For FeSe (NiAs type), we look for the biaxial strain in the (0001) plane giving a maximum atomic spin moment of 2.387 μB, accepting results within 0.010 μB. The calculations use PBE in VASP. Runs are possible at -1.5, -0.75, 0, +0.75 and +1.5 % and at no other setting.

A first calculation at 0 % returns 2.287 μB.

This is too low, and one run does not show which way to go, so a second run is made at +0.75 %. It gives 2.337 μB.

The last two runs, joined by a straight line, point to about +1.50 %. Running at the nearest available setting, +1.5 %, gives 2.392 μB.

As this falls within the tolerance, the search is complete after three runs.